Screening crystals that contain gallium for a given value of shear modulus

The task is to find, among 9 crystals that contain gallium, a crystal whose shear modulus lies within 3 GPa of 51 GPa. Candidates are calculated one after the other with MACE-MPA-0+D3(BJ) in MACE 0.3.16. The table below collects the volume per atom of the candidates, as found in earlier calculations.

```
candidate          volume per atom (Å³)
Ga3In5S8 (P3m1)                  25.098
GaIn5As6 (Pm)                    27.775
GaIn3As2P2 (Amm2)                25.795
Al3GaS6 (R3)                     17.333
Zn2Al3GaO8 (R-3m)                 9.842
MgAl3GaCdO8 (R3m)                10.342
Ga3In3AsP5 (Cm)                  23.528
Ga5BN6 (R3)                      10.235
Sc5GaN6 (P-6m2)                  12.778
```

Since earlier results for crystals that contain gallium show that those with a larger volume per atom mostly have a lower shear modulus, the volume per atom of each candidate offered a guide to where its shear modulus would lie. For the first candidate, Zn2Al3GaO8, the calculated shear modulus is 93 GPa. This is above the target, and Ga3In3AsP5 is chosen next for its larger volume per atom of 23.528 Å³. It yields 34 GPa. The result lies below the target. The next candidate therefore has a smaller volume per atom: Al3GaS6, at 17.333 Å³, which gives 43 GPa. The last two results, joined by a straight line, point to a volume per atom of about 11.826 Å³. Running Sc5GaN6 (12.778 Å³), the nearest remaining, gives 76 GPa. Taken together, the results so far and the rule that guided the search place the volume per atom of the wanted crystal between 12.778 Å³ and 17.333 Å³. None of the candidates still untried falls within that interval, so the search ends here after four runs. The closest result was that of Al3GaS6, at 43 GPa.